Using UPET 0.3.1 with PET-OMAD-S, we search for the pressure at which the volume per atom of Ir (fcc) equals 13.54 Å³ to within 0.02 Å³. Calculations can be run only at the settings 0, 5, 10 and 15 GPa.

The first run, at 10 GPa, gives 13.70 Å³. We know that pressure lowers the volume per atom. With the current value too high, this points to 15 GPa as the next setting, and the run there gives 13.55 Å³. This is within the tolerance, so the search ends here.